**Finding the strain along [100] under uniaxial stress that gives AlIn5Sb5P (Cm) a chosen volume per atom**

The question here is at which strain along [100] under uniaxial stress the volume per atom of AlIn5Sb5P (Cm) reaches 31.34 Å³, within 0.02 Å³. I answered it with LDA calculations in VASP. Runs are possible only at the following settings: -1, 0, +1 and +2 %.

The search begins at +2 %. Here the result is 31.44 Å³. So far the result is too high. Since stretching a crystal usually gives it more volume, the next setting should be +1 %. The run with +1 % gives 31.33 Å³. The target of 31.34 Å³ is met within the tolerance. The search took two runs. An interpolation between the runs gives about +1.09 % for exactly 31.34 Å³.